# Al3InO6 (R3): the share of Al replaced by Ga required for a prescribed density

For Al3InO6 (R3), we searched for the share of Al replaced by Ga yielding a density of 5.63 g/cm³ within 0.08 g/cm³, with each run calculated at the PBEsol level in the unnamed code. Runs can be carried out only at 0, 33.3, 66.7 and 100 %, with no intermediate settings.

The search starts at 0 % with a result of 5.12 g/cm³. With the first run placed at one end of the range of settings and its result too low, all remaining candidates lie on a single side. Among them, 66.7 % comes next, and it gives 6.18 g/cm³.

A straight line through the last two runs reaches the target at about 32 %. The nearest available setting is 33.3 %, which gives 5.66 g/cm³. The value is within the tolerance, which ends the search.